This search aimed to find the biaxial strain in the (001) plane that brings the volume per atom of NiPt3Si2Ge2 (Pm) to 14.8 Å³, within 0.1 Å³. All runs used PBEsol in VASP. Only the settings -4.5, -3, -1.5 and 0 % were available for the runs.

We started at −3 %, which gave 14.4 Å³.

Because stretching a crystal usually gives it more volume and the last result was too low, the next setting followed directly: 0 %. Its run gave 14.8 Å³.

This was within the tolerance, so the search ended after two runs.